## Crystals of three elements: selection by band gap

Which of 15 crystals of three elements has a band gap of 2.28 eV, within 0.09 eV? Candidates are run in turn with PBE in Quantum ESPRESSO 7.5. Structures used here come from an earlier relaxation with PBE+D3(BJ).

The mean atomic mass is already known for all candidates and is listed as follows.

| candidate | mean atomic mass (u) |
|---|---|
| TaSeS (P6_3mc) | 97 |
| CuAsCl4 (C2/m) | 47 |
| Ru2Br5Cl (Amm2) | 80 |
| MnReS4 (P-1) | 62 |
| Sn3SeS5 (P3m1) | 66 |
| AlB3N4 (Imm2) | 14 |
| IrAsI (P3m1) | 131 |
| Hf5Se8S2 (P3m1) | 106 |
| HfPtS4 (P2/m) | 84 |
| PtSnSe4 (P2/m) | 105 |
| ReWSe4 (P-6m2) | 114 |
| TaInCl8 (P2) | 58 |
| Bi3Te2Se (P-3m1) | 160 |
| PtSnS4 (P2/m) | 74 |
| TaBiC2 (R3m) | 103 |

Earlier results for crystals of three elements show that those with a higher mean atomic mass mostly have a smaller band gap. This guides the choice of candidates. PtSnSe4 is calculated first and gives 0.00 eV. Since the result is below target, CuAsCl4 is chosen for its lower mean atomic mass of 47 u. It gives 0.33 eV. The result is too low. AlB3N4, with a lower mean atomic mass (14 u), follows and gives 2.27 eV. The value agrees with 2.28 eV within tolerance, which identifies this crystal as the one being searched for.